## Screening crystals of two elements for a target bulk modulus

The search covers 13 crystals of two elements for a bulk modulus of 63.1 GPa, within 9.0 GPa. Each candidate is run separately with rigid-ion Morse in LAMMPS 22 Jul 2025.

From earlier calculations, the candidates have the following volumes per atom:

| candidate | structure | volume per atom (Å³) |
|---|---|---|
| GeO2 | C2/m | 9.9 |
| Al2O3 | R-3c | 8.3 |
| Al2O3 | R3m | 8.8 |
| TiO2 | rutile | 10.5 |
| SnO2 | fluorite | 10.9 |
| TiO2 | Fd-3m | 23.3 |
| ZrO2 | I4_1/amd | 14.2 |
| SiO2 | C2 | 17.9 |
| ZrO2 | P4_2/mnm | 12.8 |
| SrO | P6_3/mmc | 21.0 |
| NiO | rock salt | 9.2 |
| GeO2 | Pa-3 | 8.9 |
| ZnO | wurtzite | 11.6 |

The choice is guided by earlier results for crystals of two elements: a larger volume per atom has mostly come with a lower bulk modulus.

Starting with TiO2 (rutile), the calculated bulk modulus is 226.9 GPa. To come down, the next choice is SrO, whose volume per atom of 21.0 Å³ is larger. It gives 56.8 GPa. This is the crystal that was wanted, and the search ends.